### A target band gap among crystals that contain sulfur

Calculations with TASK in GPAW 26.7.0 search 12 crystals that contain sulfur for a band gap of 2.594 eV, within 0.100 eV. One candidate is calculated at a time. The crystal structures had been relaxed with PBE before these calculations.

The table below gives the known mean atomic mass of every candidate.

| candidate | mean atomic mass (u) |
|---|---|
| Co3Sn2S2 (R-3m) | 68.33 |
| Pb2SeS (Pmm2) | 131.36 |
| MgCdS2 (R-3m) | 50.21 |
| Al2S3 (R-3c) | 30.03 |
| Pb4SeS3 (Cmmm) | 125.49 |
| Zn2TeS (P3m1) | 72.60 |
| NaLuS2 (R-3m) | 65.52 |
| Mg2TeS (P-4m2) | 52.07 |
| SiGeS4 (P2_1) | 38.16 |
| Ca2SeS (P-6m2) | 47.80 |
| SnPbSeS (R3m) | 109.24 |
| Zn4TeSe2S (I-42m) | 72.39 |

Earlier results for crystals that contain sulfur suggest a rule. A higher mean atomic mass mostly comes with a smaller band gap. Candidates were chosen with this in mind.

The first calculation, for Zn2TeS, gives 1.565 eV. The result is below the target. So the next candidate has a lower mean atomic mass: Ca2SeS, at 47.80 u. It gives 4.099 eV. A linear estimate from the last two results gives a mean atomic mass of about 62.53 u. The closest remaining crystal is NaLuS2, at 65.52 u. Its result is 3.608 eV. This exceeds the target. Zn4TeSe2S is chosen next, since its mean atomic mass of 72.39 u is higher. The result is 2.679 eV. This crystal is the one sought. The search needed four runs in total.